We are looking among 11 crystals that contain gallium for one with a mean nearest-neighbour distance of 1.93 Å, give or take 0.02 Å. Candidates are calculated one by one with GFN1-xTB in tblite 0.8.0.

The table gives the mean atomic mass of each candidate, which is known in advance.

| candidate | mean atomic mass (u) |
|---|---|
| Ga3InAsP3 (Cm) | 61.48 |
| Ga3AlAs4 (P3m1) | 66.98 |
| Ga4InAs5 (R3m) | 76.83 |
| GaAlP2 (P-4m2) | 39.66 |
| Al2GaBAs4 (P-42m) | 54.27 |
| AlGa3O6 (R-3) | 33.21 |
| Al3Ga4P7 (R3m) | 41.19 |
| Ga3InSbP3 (R3m) | 67.33 |
| Al3GaBiAs3 (R3m) | 73.05 |
| YGa9In2N12 (P1) | 46.42 |
| Al3Ga2As3P2 (R3m) | 50.71 |

Among crystals that contain gallium, those with a higher mean atomic mass mostly have a larger mean nearest-neighbour distance as well, judging by earlier results. That shapes which candidate we try.

We start with Ga3InAsP3. Its mean nearest-neighbour distance is 2.44 Å. Since the value is too high, we try AlGa3O6, which has a lower mean atomic mass of 33.21 u. Result: 1.93 Å. This crystal fits the requirement, which wraps up the search after two runs.